# Matching a wanted mean nearest-neighbour distance for NbCrCN (P3m1) by adjusting the biaxial strain in the (11-20) plane

For NbCrCN (P3m1), which biaxial strain in the (11-20) plane brings the mean nearest-neighbour distance to 2.1133 Å, within 0.0007 Å? Each trial is a PBE calculation in Quantum ESPRESSO. The available settings are 0, +1, +2 and +3 %. There are no runs at any other setting.

Starting point: +1 %, which gives 2.1083 Å. Current value: too low. The physics says that stretching a crystal usually moves its atoms apart, so the next setting is +3 %, and it yields 2.1172 Å. On a straight line through the last two results, the target sits at about +2.1 %. At +2 %, the nearest setting, we get 2.1129 Å. This lies within the tolerance of the target, and the search is done.